We want the lattice parameter a of MoSe2 (single layer) to be 3.2983 Å, give or take 0.0020 Å. The setting we change is the share of Se replaced by S. Each run is a GFN1-xTB calculation in tblite. The calculations can be done at 0, 16.7, 66.7, 83.3 and 100 %. No other settings are available.

We start at 100 %. The result is 3.2807 Å. The first run sat at one end of the settings, and the value was too low. There is nowhere to go but the other way. So the next run uses 66.7 %, which gives 3.3027 Å. Between 66.7 % and 100 % the value crosses the target. We run at 83.3 % in that range and get 3.2916 Å. Neither 66.7 % nor 83.3 % gives a result within the tolerance. These two settings sit next to each other, and 3.2983 Å lies between what they give. So there is no setting left to try. The nearest result comes from 66.7 %: 3.3027 Å. Joining the two results with a straight line gives about 73 % for the target.